**Choosing the biaxial strain in the (0001) plane for a wanted minimum optical phonon frequency of NbN (NiAs type)**

Aim: find the biaxial strain in the (0001) plane at which NbN (NiAs type) has a minimum optical phonon frequency of 163.3 cm⁻¹, within 1.0 cm⁻¹, using PBE in CP2K 2026.2. Settings are limited to -0.8, 0, +0.8 and +1.6 %.

The first run, at -0.8 %, gives 177.7 cm⁻¹. Because the first run already sits at the end of the available range and its result is too high, the search continues on the one remaining side with 0 %, which yields 170.8 cm⁻¹.

Drawing a straight line through the last two results puts the target near +0.87 %. The closest available setting is +0.8 %, which gives 163.5 cm⁻¹. This is within tolerance of the target, so the search ends.